**Pressure needed for a chosen maximum atomic spin moment in Fe2NiSi (F-43m)**

Goal: find the pressure that gives Fe2NiSi (F-43m) a maximum atomic spin moment of 2.391 μB, to within 0.008 μB. Each run is a PBEsol calculation in GPAW 26.7.0. The search is limited to 0, 5, 10, 15 and 20 GPa. Runs at other settings are not possible.

Starting at 0 GPa yields 2.474 μB.

The first run used an end setting and gave a value that was too high. Only settings on one side remain. The next is 5 GPa, which gives 2.427 μB.

A straight line through the last two runs reaches the target near 8.8 GPa. The closest available setting is 10 GPa, which gives 2.387 μB.

That matches 2.391 μB within the tolerance, and the search is done.